The target is a volume per atom of 15.9 Å³ for Ba2LaNbO6 (C2/m), with a tolerance of 0.1 Å³. The setting varied is the biaxial strain in the (100) plane. Each run uses PET-MAD-S 1.6 in UPET 0.3.1. Calculations are available only at -1, 0, +1 and +2 %.

At +2 %, the first run gives 16.6 Å³. A result that is too high calls for a change of setting. The change is chosen because stretching a crystal usually gives it more volume. +1 % is taken next. It yields 16.4 Å³. The last two runs define a straight line. It meets the target at about −1.5 %. The next run is at −1 %, the nearest available setting, and gives 15.9 Å³. The target of 15.9 Å³ is reached within the tolerance. The search ends after three runs.

The table below lists all runs described above, in the order in which they were made.

```
strain (%)  volume per atom (Å³)
2                           16.6
1                           16.4
−1                          15.9
```